The biaxial strain in the (0001) plane at which the band gap of BN (P-6m2) reaches 5.76 eV within 0.01 eV is sought. It is determined by HSE06 calculations with VASP 6.6.1. Prior to these calculations, the structures had been relaxed with rev-vdW-DF2. Runs are restricted to -1, 0, +1 and +2 %, and no other settings can be used.

The calculation at 0 % yields 5.70 eV. Since the result is too low and one run does not show the direction, +2 % is tried next. The result is 5.58 eV. Linear estimation from the last two runs gives about -1.0 %. The run is made at -1 %, the closest available, with the result 5.76 eV. The target of 5.76 eV is thus met within the tolerance, and the search is concluded after three runs.